**Matching a wanted formation energy among crystals that contain tin**

Here the aim is to find, among 12 crystals that contain tin, one with a formation energy of -0.8841 eV/atom, within 0.0300 eV/atom. The calculations use PBE+D3(BJ) in VASP and cover one candidate at a time. Below, the volume per atom of each candidate is given. All values stem from earlier calculations.

```
candidate  structure  volume per atom (Å³)
SnTe            R-3m                32.206
SnPI            P3m1                27.951
Nb2WSnSe8       Imm2                22.075
Sr2SnPbF8       P4mm                16.365
MoSnSe4        P-3m1                22.038
HfSn3Se8        P2/m                25.398
VSnTe4          P2/m                27.498
SnPbP2           R3m                30.499
SnS2            Imma                23.217
Mo3SnTe8          Pm                25.334
TiSnS4          C2/m                20.442
Sn2TeSeS2         Cm                25.499
```

For crystals that contain tin, a larger volume per atom mostly goes with a higher formation energy. The search uses this as a guide.

The first calculation is for Sn2TeSeS2. Its formation energy is -0.3551 eV/atom.

This lies above the target. A crystal with a smaller volume per atom is tried next: SnS2, at 23.217 Å³. The result is -0.3487 eV/atom.

This is further from the target than before, although the rule of thumb said otherwise. The case of SnS2 shows that the volume per atom is not all that counts. The search goes on. Since the value lies above the target, we take TiSnS4, whose volume per atom is smaller at 20.442 Å³. Its result is -0.8878 eV/atom.

The value is close enough to -0.8841 eV/atom. This crystal is therefore the answer.